At which pressure does the mean nearest-neighbour distance of Na4MnSN2 (P4/mmm) reach 2.240 Å, within 0.003 Å? Calculations with SevenNet-l3i5 in SevenNet answer this. Calculations can be done for 0, 1.5, 3, 4.5 and 6 GPa and for no other setting.

First run: at 0 GPa, the value is 2.308 Å. So far the result is too high. Since pressure usually brings the atoms closer together, the next run uses 3 GPa. The result is 2.271 Å.

By a linear estimate, the target lies at about 5.5 GPa. The next run is at 6 GPa, the nearest available setting. It yields 2.239 Å. The tolerance is met, so the search ends. It took three runs in total.